**Setting the lattice parameter a of SrCaAl2O6 (P4/mmm) by varying the pressure**

Calculations with PET-OMat-S in UPET are used to find a pressure for SrCaAl2O6 (P4/mmm). At that setting, the lattice parameter a should equal 5.341 Å within 0.005 Å. Only the settings 0, 3, 6 and 9 GPa can be computed. Values between them are not available.

The search starts at 0 GPa, which gives 5.372 Å. So far the result is too high. It is known that pressure usually shortens the lattice parameters. The search therefore moves to 3 GPa. The value there is 5.339 Å. This lies within the tolerance of the target, so the search ends.